# Finding a crystal with a chosen band gap among crystals that contain aluminium

This search looks among 11 crystals that contain aluminium for one whose band gap is 1.4 eV within 0.1 eV, calculating candidates one by one with vdW-DF-cx in SIESTA. All structures had previously been relaxed with r2SCAN, a different method from the one used for the properties.

The candidates and their known mean atomic mass are listed below.

| candidate | mean atomic mass (u) |
|---|---|
| AlAu2BiO4 (P-3m1) | 86.7 |
| AlIn4BBi4P2 (C222) | 116.2 |
| Al2In2AsP3 (Cm) | 56.4 |
| Al2CoO4 (spinel) | 25.3 |
| Ti5AlSb2 (I4/mcm) | 63.7 |
| Hf2AlPt2Sb (I-42d) | 149.3 |
| KZr2AlO6 (Pmmm) | 34.5 |
| NaZr2AlO6 (Pmm2) | 32.8 |
| LaYAl2O6 (Imm2) | 37.8 |
| Al2GaInSbN3 (P1) | 50.3 |
| Sc2Al2InN5 (Immm) | 32.9 |

Among crystals that contain aluminium, a higher mean atomic mass has mostly gone with a smaller band gap in earlier results, which helped direct the search.

The first calculation, for NaZr2AlO6, yields 2.3 eV.

Since the result lies above the target, we turn to a crystal with a higher mean atomic mass, namely Al2In2AsP3 (56.4 u), which yields 1.4 eV.

This is the crystal that was sought, and the search ends here.